For GaIn3Te4 (I422), the biaxial strain in the (001) plane was sought at which the density equals 6.417 g/cm³, within 0.010 g/cm³. The answer was obtained from PBEsol calculations in VASP. No runs can be made at settings other than 0, +0.75, +1.5 and +2.25 %.

At 0 %, the first run gave 6.514 g/cm³. So far the value is too high. The next setting, +0.75 %, was picked on the side indicated by the fact that stretching a crystal usually lowers its density, and it gave 6.447 g/cm³.

The direction was right but the step too short, so the search went on to +1.5 %, which gave 6.376 g/cm³. The target of 6.417 g/cm³ could not be met within the tolerance. It falls between the results for +0.75 % and +1.5 %, two neighbouring settings, and of these +0.75 % is closer, with 6.447 g/cm³. Interpolating linearly between the two results places the target at about +1.07 %.